Target: a minimum direct gap of 5.65 eV, within 0.20 eV, from a pool of 9 crystals of space group P3_221 that contain oxygen. Each run covers one candidate, using PBE in Quantum ESPRESSO 7.5. Known values of the volume per atom, taken from earlier calculations, are given for all candidates in the table.

| candidate | volume per atom (Å³) |
|---|---|
| SnO2 | 18.308 |
| AlPO4 | 13.725 |
| AlSbO4 | 16.370 |
| CO2 | 7.380 |
| AlBiO4 | 16.667 |
| SiO2 | 13.372 |
| TiO2 | 20.025 |
| AlAsO4 | 14.575 |
| AlNO4 | 10.261 |

Earlier results for crystals of space group P3_221 that contain oxygen show that those with a larger volume per atom mostly have a smaller minimum direct gap. This guides the choice of candidates.

We start with AlSbO4, which gives 2.75 eV. With the result too low, we turn to AlNO4, which has a smaller volume per atom (10.261 Å³). Result: 5.49 eV. That matches the target of 5.65 eV, and the search among crystals stops here.